At which strain along [0001] under uniaxial stress does the volume per atom of AlBiO3 (R3c) come to 11.187 Å³, within 0.020 Å³? I tried to answer this with PET-MAD-S 1.6 calculations in UPET 0.3.1. I could only run the calculations at -2.4, -1.2, 0, +1.2 and +2.4 %, so the answer has to come from those settings.

The first calculation, at 0 %, comes out at 11.072 Å³. So far the value was too low. It is well established that stretching a crystal usually gives it more volume, so the next setting to try was +2.4 %, and it gave 11.300 Å³. Drawing a straight line through the last two results, I expect the target near +1.2 %. I ran the closest available setting, +1.2 %, and got 11.184 Å³. This is within the tolerance, so the search is over.